The aim is to find the biaxial strain in the (0001) plane that brings the minimum direct gap of Sc2GaInO6 (R3) to 3.328 eV with a tolerance of 0.006 eV. Calculations are carried out at the PBEsol level in SIESTA. The settings considered here are limited to -3.6, -2.4, -1.2 and 0 %.

Starting at −1.2 %, we obtain 3.288 eV.

As the result lies below the target and the direction of change is not yet known, a second calculation is carried out at 0 %. It gives 3.229 eV.

A linear estimate from the two latest runs gives approximately −2.0 %. Running at the nearest available setting, −2.4 %, yields 3.326 eV.

As this matches 3.328 eV within the tolerance, the procedure is complete after three runs.